For GeSnO2 (P4/nmm), the aim is a minimum direct gap of 2.51 eV, within 0.01 eV, by adjusting the biaxial strain in the (001) plane. Each run is calculated with HSE06@PBE in GPAW 26.7.0. The calculations start from structures relaxed earlier with rev-vdW-DF2. No settings other than 0, +1.5, +3 and +4.5 % were accessible to the calculations.

The search starts at 0 %, which gives 2.67 eV.

The value from the first run, made at an extreme setting, exceeds the target. With the search thus confined to one side, +1.5 % follows and gives 2.61 eV.

A linear estimate from the last two runs puts the target near +4.0 %. The closest setting available is +4.5 %, which gives 2.51 eV.

This lies within the tolerance, and the search ends after three runs.